## The biaxial strain in the (010) plane at which BiSBr (Pnma) reaches a target volume per atom

Using PBE+D3(BJ) in GPAW 26.7.0, we determine the biaxial strain in the (010) plane at which BiSBr (Pnma) attains a volume per atom of 27.1 Å³, to within 0.1 Å³. We compute this quantity only at -2, -1, 0, +1 and +2 %.

At 0 %, the calculation yields 26.8 Å³.

The value so far is too low. Since stretching a crystal usually gives it more volume, the next run uses +1 %, which gives 27.1 Å³. This run satisfies the tolerance and completes the search.